# Search among elemental crystals for a crystal with a set Drude plasma energy

The question addressed is which of 9 elemental crystals has a Drude plasma energy of 4.4 eV, within 0.3 eV. The Drude plasma energy is calculated one candidate at a time with RPBE in SIESTA 5.4.2.

The volume per atom of each candidate, as known from earlier calculations, is listed in the following table.

```
candidate  structure  volume per atom (Å³)
Al               fcc                 16.36
Na               bcc                 38.58
Ba               bcc                 58.62
K                hcp                 67.09
Mg               hcp                 23.53
Ba               fcc                 56.91
K                bcc                 67.59
Ca               fcc                 42.33
Ir               fcc                 14.71
```

Among elemental crystals, a larger volume per atom has mostly been found together with a lower Drude plasma energy in earlier results. The choice of the next candidate is guided by this.

A first calculation was made for Al, giving 12.5 eV.

The last result lies above the target, which points to a crystal with a larger volume per atom. K (bcc), at 67.59 Å³, produces 4.6 eV.

The target of 4.4 eV is met by this crystal, so the search is ended here.